## Screening crystals of space group Imm2 for a target maximum zone-centre phonon frequency without LO shift

Which of these 9 crystals of space group Imm2 has a maximum zone-centre phonon frequency without LO shift of 223 cm⁻¹, within 20 cm⁻¹? We calculate the maximum zone-centre phonon frequency without LO shift one candidate at a time, using SevenNet-l3i5 in SevenNet. Earlier runs already give the volume per atom for all candidates. See the table.

```
candidate  volume per atom (Å³)
CoCu3Pt3                  13.48
YScInN3                   13.19
Mg2Hg3S5                  25.49
Fe3NiB4                    8.02
YScGaN3                   12.19
Mg2Hg3O5                  15.89
YScAlN3                   11.81
SrCaNb2O6                 13.19
Ga4InAs5                  24.90
```

For crystals of space group Imm2, earlier results show a trend: those with a larger volume per atom mostly have a lower maximum zone-centre phonon frequency without LO shift. The search uses this. YScGaN3 is calculated first and gives 594 cm⁻¹. Above target. Next candidate: Ga4InAs5, whose volume per atom is larger at 24.90 Å³. Result: 233 cm⁻¹. This is the crystal that was looked for. The search ends after two runs.